# Finding a crystal with a wanted formation energy among crystals that contain vanadium

Among 9 crystals that contain vanadium, I looked for one with a formation energy of -2.5659 eV/atom, within 0.0900 eV/atom, calculating the formation energy with PBEsol in GPAW for one candidate at a time. Earlier calculations provide the mean nearest-neighbour distance for all of the candidates, which I list here.

| candidate | mean nearest-neighbour distance (Å) |
|---|---|
| TaVO5 (P2_1/m) | 1.80 |
| Hf3V2 (P3m1) | 2.78 |
| V2SeO2 (I4/mmm) | 2.17 |
| TiNbVN3 (P3m1) | 2.10 |
| VFeAs2 (P-3m1) | 2.41 |
| Hf5VC4 (P-3m1) | 2.20 |
| MgVF5 (C2/c) | 1.92 |
| VMnAs2 (P-3m1) | 2.45 |
| Hf2VRh (I4_1/amd) | 2.75 |

In earlier results for crystals that contain vanadium, the mean nearest-neighbour distances and formation energies mostly rise together, a larger mean nearest-neighbour distance going with a higher formation energy. I used this when choosing among the candidates.

The first calculation, for Hf2VRh, gave -0.4087 eV/atom. That is too high, so I took a crystal with a smaller mean nearest-neighbour distance next: TiNbVN3, with a mean nearest-neighbour distance of 2.10 Å. It gave -1.4026 eV/atom. The result being too high, the next candidate was TaVO5, which has a smaller mean nearest-neighbour distance (1.80 Å). It gave -2.5304 eV/atom. This is the crystal I was looking for, so the search ends here.